The search covers 11 lead-doped crystals. Sought: a change in volume per atom of 3.04 % within 0.10 %, calculated with EAM in LAMMPS, one candidate per run. Candidates and their distance to the site's neighbours from prior calculations:

```
candidate  crystal structure                                                              defect  mean distance to neighbours (Å)
Al3Pt5                  Pbam                                          Pb-doped, cell of 32 atoms                            2.926
AlPt3             Cu3Au type                                          Pb-doped, cell of 32 atoms                            2.920
Ta2Al5Ag              P4/mmm                                          Pb-doped, cell of 32 atoms                            3.091
FeNi3             Cu3Au type                                          Pb-doped, cell of 32 atoms                            2.707
WMo2                    C2/m                                          Pb-doped, cell of 36 atoms                            2.845
Al2Pt           antifluorite                                          Pb-doped, cell of 24 atoms                            2.789
Cu                       fcc                                          Pb-doped, cell of 27 atoms                            2.676
Al                  P6_3/mmc  Pb-doped, +2% biaxial strain in the (0001) plane, cell of 36 atoms                            3.035
AlNiCuAg               F-43m                                          Pb-doped, cell of 32 atoms                            2.820
Pt                       fcc                                          Pb-doped, cell of 27 atoms                            2.893
Mg                       hcp                                          Pb-doped, cell of 36 atoms                            3.222
```

Guide for the search: in lead-doped crystals, earlier results pair a larger distance to the site's neighbours mostly with a smaller change in volume per atom.

Run 1: Pb-doped Al. Result 2.33 %. Since the value is below the target, Pb-doped Al3Pt5 follows, with its smaller distance to the site's neighbours of 2.926 Å. It gives 3.05 %. The target was 3.04 %, and this crystal meets it. Search stopped after two runs.